A wanted volume per atom for Ru4GeSn3 (R3), reached by changing the share of Ru replaced by Os

The volume per atom of Ru4GeSn3 (R3) should reach 16.205 Å³ within 0.020 Å³. The share of Ru replaced by Os is varied to find the point. Method: PBEsol, program: Quantum ESPRESSO. The available settings are 0, 25, 50, 75 and 100 %. No others can be run.

At 100 %, the first calculation gives 16.565 Å³. Run one was at an extreme setting. The value was above the target. Only one direction is left to search. 50 % was tried next. Result: 16.381 Å³. A straight line through the last two runs reaches the target at about 2 %. The nearest available setting is 0 %. It gives 16.205 Å³. The value is within the tolerance. The target was 16.205 Å³. Runs made: three runs.